Suppose we want a crystal with a mean nearest-neighbour distance of 2.857 Å, give or take 0.040 Å, among 9 crystals of space group P4/mmm. We calculate the mean nearest-neighbour distance of the candidates one by one with MACE-MPA-0, using MACE 0.3.16. The mean atomic mass is already known for every candidate and is listed in the table below.

```json
[
  {"candidate": "ZrNbPb2O6", "mean atomic mass (u)": 69},
  {"candidate": "Al2Ni9Ge", "mean atomic mass (u)": 55},
  {"candidate": "LiLaIn6", "mean atomic mass (u)": 104},
  {"candidate": "GaAgTeSe", "mean atomic mass (u)": 96},
  {"candidate": "Ca2TaFeO6", "mean atomic mass (u)": 41},
  {"candidate": "SrCaCu2Se4", "mean atomic mass (u)": 71},
  {"candidate": "ZrHfGe2O6", "mean atomic mass (u)": 51},
  {"candidate": "LuNbPb2O6", "mean atomic mass (u)": 78},
  {"candidate": "CsPbI2Br", "mean atomic mass (u)": 135}
]
```

Our choice was guided by earlier results for crystals of space group P4/mmm, which show that those with a higher mean atomic mass mostly also have a larger mean nearest-neighbour distance.

We start with ZrNbPb2O6. Its mean nearest-neighbour distance is 2.231 Å. That is too low. The next candidate should have a higher mean atomic mass, so we choose GaAgTeSe, with 96 u, and obtain 2.843 Å. This is the crystal we were looking for, so the search ends here after two runs.